Matching a prescribed effective electron mass within crystals that contain germanium

This section identifies which of 10 crystals that contain germanium has an effective electron mass of 0.148 mₑ, within 0.020 mₑ. The effective electron mass is calculated for one candidate at a time with LDA in VASP 6.6.1. Before these calculations, the structures had been relaxed using PBE. From earlier calculations, the candidates have the following values of band gap.

```
candidate   structure  band gap (eV)
Ge4SnTe4S          Cm          0.365
GeO2           I4/mmm          2.542
Zn2SiGeN4          Pc          2.419
ZrHfSiGeO8         P2          3.190
ZrSiGeO6           P2          4.222
Si3Ge3N8           C2          2.599
ZrHfGe2O8          P2          3.228
Ag4GeCS6           Cm          0.573
Ge3N4           Fd-3m          1.908
NaGeI3         P2_1/m          2.175
```

Earlier results for crystals that contain germanium show that those with a larger band gap mostly have a larger effective electron mass. This trend guides the choice of candidates. Calculated first, Si3Ge3N8 has an effective electron mass of 0.354 mₑ. Since the result is too high, Ge3N4 is chosen next for its smaller band gap (1.908 eV). Its calculation yields 0.188 mₑ. As the result exceeds the target, the next candidate has a smaller band gap. This is Ag4GeCS6, at 0.573 eV, which gives 0.485 mₑ. The calculation for Ag4GeCS6 contradicts the rule of thumb, moving the result away from the target. Other factors besides the band gap play a role, and the search continues. As the result exceeds the target, the next candidate has a smaller band gap. This is Ge4SnTe4S, at 0.365 eV, which gives 0.161 mₑ. With its result inside the tolerance, this crystal is the one sought, and no further candidates are examined.